### Target band gap for K2PdC2 (P-3m1) through adjustment of the biaxial strain in the (10-10) plane

Using r2SCAN in GPAW 26.7.0, we look for the biaxial strain in the (10-10) plane at which the band gap of K2PdC2 (P-3m1) equals 1.463 eV to within 0.007 eV. Keep in mind that calculations can be run only at -2.25, -1.5, -0.75 and 0 %, so the answer has to be one of these settings.

The search begins at 0 %, with a result of 1.553 eV. Because the first run already sat at the end of the range and came out too high, every remaining setting lies on one side of it. We therefore continued with −0.75 % and obtained 1.504 eV. Following a straight line through the last two runs leads to roughly −1.38 %. The closest available setting, −1.5 %, yields 1.465 eV. The search stops at −1.5 %, where the result of 1.465 eV meets the target. It took three runs in all.

All runs from this section are summarised below, listed in the order in which they were done.

```
strain (%)  band gap (eV)
0                   1.553
−0.75               1.504
−1.5                1.465
```